With PBEsol in SIESTA, 16 crystals that contain barium are calculated one at a time until a maximum atomic spin moment within 0.10 μB of 1.07 μB is found.

Earlier calculations give the following values of density of states near the Fermi level for the candidates.

| candidate | DOS within 0.2 eV of the Fermi level (states/eV per atom) |
|---|---|
| BaCoO3 (P6_3/mmc) | 0.470 |
| BaFeO3 (P6_3/mmc) | 0.297 |
| BaFeO3 (cubic perovskite) | 0.219 |
| Ba2TaFeO6 (P4/mmm) | 0.236 |
| BaMnS3 (P6_3/mmc) | 0.315 |
| BaFeSn2O6 (P4/mmm) | 0.376 |
| BaFe2SnO6 (R32) | 0.417 |
| Ba2CoCu2Se2O2 (I4/mmm) | 0.466 |
| Ba2MnFeO6 (P4/mmm) | 0.323 |
| BaSrRu2O6 (P4/mmm) | 0.527 |
| BaCoPF (P4/nmm) | 0.347 |
| Ba2CoHgO4 (P4/mmm) | 0.379 |
| BaCo2Bi2O (P4/mmm) | 1.041 |
| Ba2FeHgO4 (P4/mmm) | 0.213 |
| Ba2ScRuO6 (Fm-3m) | 0.335 |
| Ba2CoWO6 (Fm-3m) | 0.463 |

For crystals that contain barium, previous results show that the maximum atomic spin moment is mostly smaller where the density of states near the Fermi level is higher. The next candidate is chosen with this in mind. The calculation of Ba2CoCu2Se2O2, as first candidate, yields 1.89 μB. The result exceeds the target. The next candidate therefore has a higher density of states near the Fermi level: BaSrRu2O6 (0.527 states/eV per atom), which gives 1.11 μB. This is the crystal that was sought, and the search ends.